Below, 10 crystals of three elements are examined one at a time until one has a band gap within 0.20 eV of 2.16 eV. Each band gap is calculated with LDA in the unnamed code. The following table lists the known mean atomic mass of each candidate.

```
candidate                 mean atomic mass (u)
AlOOH (Pmn2_1)                            15.0
AgInTe2 (chalcopyrite)                   119.5
ZnSnO3 (R3c)                              46.4
ScAl3N4 (P1)                              22.7
Na2MoO4 (Fddd)                            29.4
KTaO3 (cubic perovskite)                  53.6
AlOCl (Pmmn)                              26.1
CdZnS2 (P3m1)                             60.5
ScPdGe (P-62m)                            74.7
Rb2TiCl6 (Fm-3m)                          47.9
```

Among crystals of three elements, a higher mean atomic mass has mostly gone with a smaller band gap in earlier results. We use this to pick the next candidate.

1. Starting with AlOCl, we obtain 5.77 eV.
2. Since the result exceeds the target, the next choice is CdZnS2, whose mean atomic mass of 60.5 u is higher. It yields 1.30 eV.
3. Drawing a straight line through the last two results, we expect the target near a mean atomic mass of 53.9 u. KTaO3, with 53.6 u, is the nearest remaining candidate and gives 2.13 eV.

This crystal is the one the search was for. It took three runs to find it.